The task is to find the strain along [001] under uniaxial stress giving TaNbC2 (C2/m) a volume per atom of 11.26 Å³, to within 0.01 Å³. Runs are done with PET-OMat-S in UPET. Calculations can be run at -1.6, -0.8, 0, +0.8 and +1.6 % and at no other settings.

At 0 %, the first run gives 11.33 Å³. So far the result is too high, and stretching a crystal usually gives it more volume. The search therefore moves to -1.6 %, giving 11.26 Å³. This is close enough to the target, and the search ends after two runs.